Here I determine the biaxial strain in its plane at which CaH2O2 (single layer) reaches a minimum optical phonon frequency of 236.58 cm⁻¹, within 1.00 cm⁻¹, by calculation with PET-OMat-S in UPET. Runs are only possible at -3, -1.5, 0, +1.5 and +3 %.

At -1.5 % I obtain 239.41 cm⁻¹.
The value is above the target. To learn which direction lowers it, I run a second point at 0 % and get 236.30 cm⁻¹.
The result lies within the tolerance, and I end the search.